Target: a density of 12.516 g/cm³ for PdPt3SiGe3 (Pm), with a tolerance of 0.008 g/cm³. The setting to vary is the biaxial strain in the (001) plane, and the calculations use PET-OMAD-S in UPET 0.3.1. Only the settings -1.5, -1, -0.5 and 0 % are available, so the search is limited to these values.

The search opens with a run at −1 %, which gives 12.463 g/cm³.

Our value is too low, and stretching a crystal usually lowers its density. The search therefore moves to −1.5 %, where we get 12.519 g/cm³. The value lies within the tolerance of the target, so no further runs are needed.